The aim is to find the share of Cl replaced by I that brings the band gap of Cs2SnPbCl6 (P4/mmm) to 1.32 eV, to within 0.03 eV. Calculations use PBEsol in VASP 6.6.1. Geometries were relaxed with PBE before the runs reported here. Any run has to use one of 0, 16.7, 50, 83.3 and 100 %.

At 16.7 %, the first result is 1.11 eV. That is too low, and one run does not show which way to go, so a second run follows at 50 %. It gives 0.97 eV. The last step did not help, so the other side is tried at 0 %, giving 1.33 eV. This lies within the tolerance of the target, so the search ends after three runs.